# Selecting among crystals of space group I-4m2 a crystal with a chosen mean nearest-neighbour distance

We wish to identify which of 13 crystals of space group I-4m2 comes within 0.030 Å of a mean nearest-neighbour distance of 2.741 Å. Each candidate is calculated separately in the unnamed plane-wave code with PBEsol. To guide the search we use the mean atomic mass, which is known for each candidate and shown in the following table.

```
candidate,mean atomic mass (u)
VSbO4,39.4
TaAl2Ru,84.0
ZrHfTi2O8,41.1
Mg3Te2Se,67.8
Li2MgZrO4,24.2
Mg5Te4S,66.4
ZrHf2NbN4,74.6
SiGe9,68.2
TiSiN,30.0
CsNaOs4O12,61.6
Zr2HfTiN4,58.1
SiGe,50.4
InSb,118.3
```

It helps to know a trend seen in earlier results for crystals of space group I-4m2: a higher mean atomic mass usually comes with a larger mean nearest-neighbour distance. We rely on this trend when picking candidates. A first calculation is made for ZrHf2NbN4. The result is 2.224 Å. We are below the target, so we look for a higher mean atomic mass. The choice falls on InSb, with 118.3 u, which gives 3.008 Å. Since the value is too high, the next candidate should have a lower mean atomic mass. We take TaAl2Ru (84.0 u) and find 2.755 Å. With this result we have found the crystal we were looking for, and no further candidates need to be examined.